**Matching a set density of states near the Fermi level within crystals of space group P3m1**

For 12 crystals of space group P3m1, the question is which one has a density of states near the Fermi level of 0.25 states/eV per atom, give or take 0.02 states/eV per atom. The density of states near the Fermi level of each candidate is calculated in turn with PBE in VASP 6.6.1.

Listed below is the volume per atom of the candidates, as found in earlier calculations.

<table>
<tr><th>candidate</th><th>volume per atom (Å³)</th></tr>
<tr><td>AuSn2SbS5</td><td>24.630</td></tr>
<tr><td>Au7SiGe</td><td>17.995</td></tr>
<tr><td>NiAg2Pt</td><td>15.578</td></tr>
<tr><td>NbCr2CN2</td><td>9.205</td></tr>
<tr><td>AlInSbP</td><td>27.953</td></tr>
<tr><td>ZrWSi</td><td>18.293</td></tr>
<tr><td>GeSn2Pb</td><td>34.864</td></tr>
<tr><td>Ga2InSb2As</td><td>30.038</td></tr>
<tr><td>TaNb3N4</td><td>13.198</td></tr>
<tr><td>NiCu2AuSn4</td><td>19.811</td></tr>
<tr><td>Pd2Ir2SiGe</td><td>15.184</td></tr>
<tr><td>NbRuCN</td><td>10.793</td></tr>
</table>

Guided by earlier results for crystals of space group P3m1, the search assumes that a larger volume per atom mostly means a lower density of states near the Fermi level.

The first candidate is AuSn2SbS5, and its density of states near the Fermi level comes out as 0.51 states/eV per atom.

Too high. The search turns to GeSn2Pb, whose volume per atom of 34.864 Å³ is larger, and finds 0.24 states/eV per atom.

This is the crystal that was looked for, so the search ends here.